Here I determine, with MACE-MPA-0 calculations in MACE 0.3.16, the share of Ga replaced by Al at which Ga5Sb2As3 (R3m) has a density of 5.228 g/cm³ within 0.060 g/cm³. Only the settings 0, 40, 60, 80 and 100 % can be calculated here.

At 60 %, the first result is 4.423 g/cm³. The result lies below the target, but the direction is not yet clear from one run, so I try 100 %. That gives 3.901 g/cm³.

I turn to the other side with 40 %, as the last step went the wrong way. This gives 4.677 g/cm³. Still short of the target, though on the right track, I continue to 0 % and obtain 5.188 g/cm³. This result is within the tolerance, which ends the search after four runs.

Here is the complete set of runs, in the sequence in which I performed them.

| share replaced (%) | density (g/cm³) |
|---|---|
| 60 | 4.423 |
| 100 | 3.901 |
| 40 | 4.677 |
| 0 | 5.188 |